The aim was a density of 8.170 g/cm³ for NbCrGe (P-62m), with a tolerance of 0.010 g/cm³, reached by varying the strain along [0001] under uniaxial stress. All runs were done in UPET 0.3.1 at the PET-MAD-S 1.6 level. Runs were available for 0, +1.5, +3 and +4.5 %, and only for these.

Starting at 0 %, the calculation returned 8.244 g/cm³. The value so far was too high. Because stretching a crystal usually lowers its density, the next run used +3 %, which gave 8.137 g/cm³. Taking a straight line through the previous two runs, the target lay at about +2.1 %. +1.5 % was the nearest setting available and gave 8.190 g/cm³. The search ended without a setting within the tolerance. Settings +1.5 % and +3 %, which were neighbours, gave results on either side of 8.170 g/cm³. +1.5 % came closest with 8.190 g/cm³. Linear interpolation between them placed the target at about +2.1 %.